To find the biaxial strain in the (0001) plane at which the in-plane stress of Co3Ni2Pd2 (R3m) comes to -5.594 GPa (within 0.500 GPa), I ran EAM calculations in LAMMPS 22 Jul 2025. As for the grid, it covers -1.6, -0.8, +0.8 and +1.6 % and nothing in between, since no other settings could be run.

Starting at +0.8 %, the result is 2.253 GPa. So far the result is too high, and more stretching needs more tensile stress. That points to -1.6 %, and running it gave -5.277 GPa. That matches -5.594 GPa within tolerance, so the search is done.